Finding the biaxial strain in its plane that gives VAlSe4 (single layer) a chosen mean nearest-neighbour distance

The question here is which biaxial strain in its plane sets the mean nearest-neighbour distance of VAlSe4 (single layer) to 2.481 Å, within 0.001 Å, and we answer it with PBEsol calculations in GPAW. The available settings are -0.75, 0, +0.75 and +1.5 %, and no others.

We start at 0 % and obtain 2.477 Å. The value so far is too low. Since stretching a crystal usually moves its atoms apart, the next run moves to +1.5 %, which gives 2.486 Å.

The last two runs, joined by a straight line, point to about +0.67 %. At +0.75 %, the nearest available setting, the result is 2.481 Å. The result meets the target within the tolerance, and the search stops after three runs.